### Setting the pressure to match a wanted lattice parameter c for KLaHf2O6 (P4/mmm)

We want to find the pressure at which KLaHf2O6 (P4/mmm) has a lattice parameter c of 8.227 Å, give or take 0.004 Å. The runs use r2SCAN+D3(BJ)-ATM in the unnamed plane-wave code. The set of settings that can be run is fixed to 0, 1.5, 3 and 6 GPa.

To begin, we calculate at 1.5 GPa. The result is 8.237 Å.

The result so far is too high. Since pressure usually shortens the lattice parameters, the next run moves to 3 GPa, which gives 8.219 Å. The closest result is 8.219 Å, from 3 GPa, but it is still outside the tolerance. The target 8.227 Å lies between the results for the neighbouring settings 1.5 GPa and 3 GPa, and a linear estimate places it at about 2.3 GPa.